At which biaxial strain in the (001) plane does the strain normal to the plane of WMoO6 (P4/nmm) reach 0.74 %, within 0.10 %? Calculations with PBE in VASP answer this. The choice of setting is restricted to -1, -0.5, +0.5 and +1 %.

At -1 %, the first result is 1.59 %. Because a crystal that is stretched in a plane usually gets thinner across it, a value that is too high calls for a move to +0.5 %. That setting gives -0.64 %.

The last two runs, joined by a straight line, reach the target at about -0.43 %. The run at -0.5 %, the nearest setting, yields 0.72 %. This meets the target within the tolerance, and no further runs are needed.